Can one of 14 crystals of the Cu3Au type reach a density of 5.8 g/cm³? A match within 0.4 g/cm³ counts. We test candidates one after another with PBE, run in VASP.

Here are the candidates with their mean atomic mass, which is already known.

| candidate | mean atomic mass (u) |
|---|---|
| Cs3Hf | 144 |
| In3H | 86 |
| Cs3C | 103 |
| RbOs3 | 164 |
| Ca3Zr | 53 |
| Cu3Pt | 96 |
| Pb3Se | 175 |
| Li3Tm | 47 |
| PtSn3 | 138 |
| NaB3 | 14 |
| BeSi3 | 23 |
| Y3As | 85 |
| Nb3Sn | 99 |
| CdH3 | 29 |

The choice follows a trend seen in earlier results for crystals of the Cu3Au type. In these crystals, the density mostly rises with the mean atomic mass. A higher mean atomic mass usually means a higher density.

1. We start with Li3Tm. The result is 3.3 g/cm³.
2. To bring the value up, we need a higher mean atomic mass. Y3As has 85 u and gives 5.6 g/cm³.

This is the crystal the search was looking for.